Here we have 8 crystals of space group Imma, and we want the one whose volume per atom is 16.48 Å³, within 0.20 Å³. We'll compute volume per atom candidate by candidate with PBE in Quantum ESPRESSO.

For guidance, this is the known mean atomic mass of each candidate:

```
candidate  mean atomic mass (u)
TiMnZnO4                  33.17
Li2PtP2O7                 31.91
BaYO3                     54.85
CsPd2F5                   55.09
Li2NiP2O7                 20.54
SnPbO2                    89.48
LaYZr2O7                  47.48
Li2PdP2O7                 24.52
```

In crystals of space group Imma, the trend from earlier results is that the volume per atom is mostly larger where the mean atomic mass is higher. We'll let that guide the choice.

Starting with Li2NiP2O7, the result is 12.40 Å³. Too low. Next is CsPd2F5, whose mean atomic mass is higher at 55.09 u, and it gives 18.36 Å³. A straight line through the last two results puts the target at a mean atomic mass of about 44.19 u. The closest remaining candidate is LaYZr2O7, at 47.48 u, and it gives 13.96 Å³. Fitting a straight line through the last two results, we'd want a mean atomic mass of roughly 51.84 u. BaYO3 comes closest among the rest at 54.85 u. It gives 17.18 Å³. If you put the results so far next to the rule that guided the search, the window for mean atomic mass is 47.48 u to 54.85 u. That's where the crystal we're after should be. The trouble is that none of the remaining candidates lands there. Our nearest result is for BaYO3: 17.18 Å³.